# Screening crystals that contain sodium by static permittivity

Among 11 crystals that contain sodium I want to find one with a static permittivity of 6.6, within 0.4. The static permittivity is computed with PBEsol in the unnamed code for one candidate after another. For each candidate the minimum direct gap is already available from earlier calculations. I list them here.

```json
[
  {"candidate": "NaF (rock salt)", "minimum direct gap (eV)": 6.20},
  {"candidate": "NaBr (rock salt)", "minimum direct gap (eV)": 4.07},
  {"candidate": "Na2WO4 (spinel)", "minimum direct gap (eV)": 4.98},
  {"candidate": "NaAlS2 (I-42d)", "minimum direct gap (eV)": 3.51},
  {"candidate": "NaCl (rock salt)", "minimum direct gap (eV)": 5.01},
  {"candidate": "Na2ClF (R-3m)", "minimum direct gap (eV)": 4.18},
  {"candidate": "Na2Al2SeS3 (C2)", "minimum direct gap (eV)": 3.23},
  {"candidate": "NaI (rock salt)", "minimum direct gap (eV)": 3.59},
  {"candidate": "NaBF4 (Cmcm)", "minimum direct gap (eV)": 8.19},
  {"candidate": "Na2CuPS4 (I-4)", "minimum direct gap (eV)": 2.17},
  {"candidate": "NaTi2BiO6 (R3)", "minimum direct gap (eV)": 2.79}
]
```

Earlier results for crystals that contain sodium show that those with a larger minimum direct gap mostly have a lower static permittivity. I use this to guide my choice.

Starting with NaBF4, I get 4.7. The result is too low. The next candidate should have a smaller minimum direct gap, so I take NaF, with 6.20 eV, and obtain 5.3. That is too low, so I turn to a crystal with a smaller minimum direct gap: NaCl, at 5.01 eV. It gives 6.0. A linear estimate from the last two runs gives a minimum direct gap of about 3.99 eV. The closest candidate still available is NaBr, at 4.07 eV, and it comes out at 6.5. That is within the tolerance, so this is the crystal I was looking for.